Which strain along [010] under uniaxial stress brings the density of TaNbW2 (P2/m) to 15.739 g/cm³, within 0.010 g/cm³, was established by successive PBE calculations with VASP 6.6.1. Calculations are available only at -3, -1.5, 0, +1.5 and +3 %, so the search is confined to these settings.

The value obtained at 0 %, the starting point, is 15.684 g/cm³. Because stretching a crystal usually lowers its density, a result that is too low points to the side of the range where -3 % lies, and the run at that setting gave 15.808 g/cm³.

According to a linear estimate from the last two runs, the target lies near -1.3 %. At -1.5 %, the nearest setting available, the calculation yields 15.744 g/cm³. This is close enough to the target of 15.739 g/cm³, and the search ended after three runs.

In the table below, the runs described above appear in the sequence in which they were performed.

| strain (%) | density (g/cm³) |
|---|---|
| 0 | 15.684 |
| -3 | 15.808 |
| -1.5 | 15.744 |